For SiO2 (P6_322), a minimum direct gap of 5.73 eV is wanted, with a tolerance of 0.01 eV. The pressure is changed from run to run, and the minimum direct gap is calculated each time with PBE in VASP. Runs are restricted to a fixed set of settings, namely 0, 2, 4, 6 and 8 GPa.

At 0 GPa, the first run gives 5.48 eV. A value that is too low was found at the first setting, which lies at the edge of the available range. All remaining candidates are on one side of it. 4 GPa is therefore chosen, and the result is 5.68 eV.

Moving in the same direction as before, the next run is made at 6 GPa. This is done because the last step went the right way but not far enough. It gives 5.73 eV. The difference from the target, 5.73 eV, is now within the tolerance, so the search can be ended.